## SrF2 (fluorite): finding the right pressure for a target change in volume per atom

Here's the question. At what pressure does the change in volume per atom of SrF2 (fluorite) reach -9.260 %, within 0.300 %? We answer it with PBE calculations in CP2K 2026.2. Runs are possible at 2, 4, 6 and 8 GPa. That's the full list.

First run: 6 GPa. Result: -7.539 %. We're above the target. Which way to move? One run can't say. So we try 4 GPa, and get -5.370 %. The straight line through the last two results reaches the target near 7.6 GPa. So next is 8 GPa, the closest we have. That gives -9.466 %. That is close enough to -9.260 %. The search is done after three runs.

This table collects the runs we just went through, in order.

| pressure (GPa) | change in volume (%) |
|---|---|
| 6 | -7.539 |
| 4 | -5.370 |
| 8 | -9.466 |